At which biaxial strain in the (0001) plane does the basal-plane Drude plasma energy of Y2C (R-3m) reach 2.963 eV, within 0.020 eV? Calculations with r2SCAN in the unnamed code answer this. Only the values -3, -2, -1 and 0 % can be sampled in the calculations.

The starting point is 0 %. It gives 2.666 eV.
Run one used the outermost setting, and the value came out too low. The remaining settings are all on one side. The search moved to -1 %. This run gave 2.817 eV.
The last two runs, joined by a straight line, point to about -2.0 %. At -2 %, the nearest available setting, the result is 2.967 eV.
This is within the tolerance of the target. The search ends here.